### A target Fermi velocity among crystals of space group R-3m

Calculations with PW91 in GPAW are made one candidate at a time, to find which of 9 crystals of space group R-3m has a Fermi velocity of 5.121 ×10⁵ m/s, within 0.100 ×10⁵ m/s. The atoms sit where a prior relaxation with PBEsol placed them.

For every candidate, the mean atomic mass is known in advance, as follows.

```json
[
  {"candidate": "HfTi", "mean atomic mass (u)": 113},
  {"candidate": "TiCuO2", "mean atomic mass (u)": 36},
  {"candidate": "MgCoO2", "mean atomic mass (u)": 29},
  {"candidate": "TiZn", "mean atomic mass (u)": 57},
  {"candidate": "MgSiAs2", "mean atomic mass (u)": 51},
  {"candidate": "In2SbCl", "mean atomic mass (u)": 97},
  {"candidate": "Cu2PF", "mean atomic mass (u)": 44},
  {"candidate": "TiW3", "mean atomic mass (u)": 150},
  {"candidate": "LiTiO2", "mean atomic mass (u)": 22}
]
```

For crystals of space group R-3m, earlier calculations suggest that the Fermi velocity is mostly higher when the mean atomic mass is higher. The choice of candidates follows that trend.

The search starts with TiZn, which gives 3.673 ×10⁵ m/s. Since the value is below the target, In2SbCl follows, its mean atomic mass of 97 u being higher. It returns 5.092 ×10⁵ m/s. This crystal fits, and the search ends here.